At which biaxial strain in the (001) plane does Co4NiSi10 (I4/m) have a volume per atom of 12.66 Å³? Tolerance 0.01 Å³. Runs use PET-OMat-S in UPET. We can compute at -2.25, -1.5, -0.75 and 0 % and at no other settings.

Initial setting 0 %. Got 12.83 Å³. The result is too high. From physics, stretching a crystal usually gives it more volume. So the search goes to -1.5 %. It gives 12.71 Å³.

By a straight line through the last two points, the target lies at about -2.13 %. The run at -2.25 %, the closest setting available, gives 12.66 Å³. The result is within the tolerance. The search is finished after three runs.